For Cr3Pt (Pm-3n), the task is to tune the share of Cr replaced by W until the mean nearest-neighbour distance is 2.4558 Å, within 0.0100 Å. Each setting is calculated with PBEsol in the unnamed code. The calculations can be done at 0, 33.3, 50, 83.3 and 100 % and at no other settings.

Our first calculation was done at 83.3 %. It gives 2.5233 Å.

That is too high, and one run does not tell us which way to go, so we made a second run at 50 %. It gives 2.4624 Å.

That result falls inside the tolerance, and the search ends after two runs.